We determine at what pressure the volume per atom of LuAl2BiO6 (Fm-3m) comes to 9.864 Å³ within a tolerance of 0.020 Å³. The calculations are carried out with PBEsol in ABINIT. Runs are available at 0, 3, 6 and 9 GPa and at no other setting.

At 0 GPa, the starting point of the search, the result is 10.264 Å³. As the current result is too high and pressure lowers the volume per atom, the search continues on the side this indicates, with 6 GPa. That run gives 9.993 Å³. Drawing a straight line through the two most recent results, we estimate that the target is reached near 8.9 GPa. We therefore run at 9 GPa, the closest available setting, and obtain 9.873 Å³. This lies within the tolerance around the target of 9.864 Å³, so the search ends here after three runs.

The following table gives every run of the procedure in the sequence in which it was performed.

| pressure (GPa) | volume per atom (Å³) |
|---|---|
| 0 | 10.264 |
| 6 | 9.993 |
| 9 | 9.873 |